**Searching crystals that contain gallium for a target minimum direct gap**

Among 10 crystals that contain gallium, we search for a minimum direct gap of 1.137 eV, with a tolerance of 0.050 eV. The minimum direct gap is calculated for one candidate after another, with PBEsol in GPAW 26.7.0. The relaxation of the structures was done beforehand, with LDA. The mean atomic mass of each candidate is already known. It is listed below.

```json
[
  {"candidate": "Al2GaP3 (P3m1)", "mean atomic mass (u)": 36.1},
  {"candidate": "Al2GaInSe6 (R3)", "mean atomic mass (u)": 71.2},
  {"candidate": "Ga2InP3 (Imm2)", "mean atomic mass (u)": 57.9},
  {"candidate": "TaGaO4 (P3_121)", "mean atomic mass (u)": 52.4},
  {"candidate": "YScGaN3 (Imm2)", "mean atomic mass (u)": 40.9},
  {"candidate": "GaSbO4 (P3_121)", "mean atomic mass (u)": 42.6},
  {"candidate": "GaCu2BSe4 (I-4)", "mean atomic mass (u)": 65.4},
  {"candidate": "GaInS3 (Cm)", "mean atomic mass (u)": 56.1},
  {"candidate": "Ga4AsP3 (Pmm2)", "mean atomic mass (u)": 55.8},
  {"candidate": "GaAlAs2 (Cm)", "mean atomic mass (u)": 61.6}
]
```

The choice was guided by earlier results for crystals that contain gallium. In that group, those with a higher mean atomic mass mostly have a smaller minimum direct gap.

1. Our first candidate is Ga2InP3, with a calculated minimum direct gap of 1.415 eV.
2. This is too high. So we pick a crystal with a higher mean atomic mass: GaAlAs2, with 61.6 u. It gives 1.111 eV.

This is within the tolerance of the target. So this is the crystal we were looking for.